We want to find the thickness of a film with (110) faces at which AlN (zinc blende) has a band gap of 3.01 eV, allowing a tolerance of 0.01 eV. The calculations use r2SCAN in VASP 6.6.1. The available settings for this search are 6.2, 9.3, 12.4 and 15.5 Å, so the answer has to be taken from these alone.

The first run, at 15.5 Å, gives 3.30 eV. Since the value from the first run is too high and that run already used the end of the range, every remaining candidate lies on one side. The next candidate, 9.3 Å, gives 3.16 eV.

The change was in the right direction but too small, so we go on to 6.2 Å and obtain 3.01 eV. The result is close enough to the target of 3.01 eV, and the search stops after three runs.